Target: an electron affinity of 4.097 eV for SrAlGaSe4 (P4/nbm), within 0.040 eV. Variable: thickness of a film with (100) faces. Method: PBEsol in GPAW 26.7.0. The set of possible settings is fixed. It consists of 3.8, 7.7, 11.5 and 15.3 Å.

A first calculation at 3.8 Å yields 3.354 eV. The first run used a setting at one end of the range. Its result was too low. Only settings on one side remain. The next run uses 11.5 Å and gives 3.994 eV. The value moved toward the target but did not reach it. A run further on, at 15.3 Å, gives 4.125 eV. At 15.3 Å the value is 4.125 eV. The target is met after three runs.